Using GPAW with PBEsol, we calculate the formation energy of 10 crystals that contain cadmium one at a time until one comes within 0.060 eV/atom of -0.318 eV/atom.

For guidance, the table below gives the known mean atomic mass of every candidate.

| candidate | structure | mean atomic mass (u) |
|---|---|---|
| LiCdAuSn | F-43m | 108.8 |
| CdFePtPb | P4mm | 142.6 |
| Zr2Cd | I4/mmm | 98.3 |
| Cd4Te3Se | Pm-3m | 113.9 |
| Zn2Cd2TeSe2S | R3m | 84.1 |
| Zn2Cd2TeSeS2 | Fmm2 | 78.3 |
| CaCdMo2O8 | I-4 | 39.4 |
| CdCuGe | Ima2 | 82.9 |
| Na4Li2CdBr8 | I4/mmm | 57.2 |
| MgZn2CdS4 | I-42m | 49.5 |

Among crystals that contain cadmium, earlier results indicate that the mean atomic mass and the formation energy tend to rise together. This is used to guide the choice.

The search opens with CdFePtPb, and its formation energy is 0.245 eV/atom.

Too high, so a lower mean atomic mass is called for. The next choice is Cd4Te3Se, at 113.9 u, and it yields -0.286 eV/atom.

This is the crystal we were looking for, so the search stops here.